Which of these 12 films with (100) faces has an ionisation energy of 5.559 eV, within 0.100 eV? I answered this with PBE calculations in CP2K, one candidate after another. I used structures relaxed with PBEsol as input for these calculations. I list the band gap of each candidate here, as known from earlier calculations.

| candidate | crystal structure | film | band gap (eV) |
|---|---|---|---|
| NbAlO4(100) | C2/m | 17.4 Å | 3.16 |
| CdPb3Te4(100) | C2/m | 14.6 Å | 0.81 |
| Al2In2S5O(100) | C2 | 13.6 Å | 0.97 |
| Cd2PbS3(100) | Imm2 | 8.4 Å | 1.78 |
| ScBS3(100) | I-4m2 | 3.4 Å | 1.07 |
| KLaTi2O6(100) | I-42m | 5.5 Å | 3.09 |
| Sn2Pb3Te4Se(100) | I4mm | 8.9 Å | 0.45 |
| TaAlO4(100) | C2/m | 5.8 Å | 4.43 |
| LiCuS2(100) | Pnnm | 5.8 Å | 1.01 |
| Sr2Ca2SiGe(100) | Pmn2_1 | 9.8 Å | 0.25 |
| Al2InAsP2(100) | Imm2 | 6.0 Å | 0.49 |
| TiO2(100) | rutile | 9.2 Å | 2.36 |

The choice is guided by earlier results for films with (100) faces, where a larger band gap has mostly come with a higher ionisation energy.

My first calculation is for TaAlO4(100). The result is 7.675 eV. The result is too high. Next is TiO2(100), whose band gap is smaller at 2.36 eV, and it gives 7.667 eV. Too high, so I move to a smaller band gap and pick Al2InAsP2(100) (0.49 eV). The result is 5.476 eV. This crystal meets the target within the tolerance, and I stopped after three runs.